**Screening crystals of space group P3m1 that contain bismuth by density of states near the Fermi level**

The search covers 8 crystals of space group P3m1 that contain bismuth. Target: a density of states near the Fermi level of 0.097 states/eV per atom, within 0.010 states/eV per atom. Each candidate is calculated in turn, with PBE in GPAW.

Known values of the volume per atom, from earlier calculations, are as follows:

```
candidate  volume per atom (Å³)
InCuSnBi                   26.0
CoCuSnBi                   19.3
GaBBi2                     26.8
AuPd3SnBi                  18.9
PdPtBiSb                   22.3
GaInBi2                    36.5
AuPdSnBi                   23.5
CuAgSnBi                   23.0
```

The choice is guided by earlier results for crystals of space group P3m1 that contain bismuth. There, a larger volume per atom usually means a lower density of states near the Fermi level.

The opening candidate, CuAgSnBi, yields 0.399 states/eV per atom. The result exceeds the target. So the search moves to a larger volume per atom, picking GaInBi2 (36.5 Å³). The result is 0.092 states/eV per atom. GaInBi2 meets the target with 0.092 states/eV per atom. The search took two runs.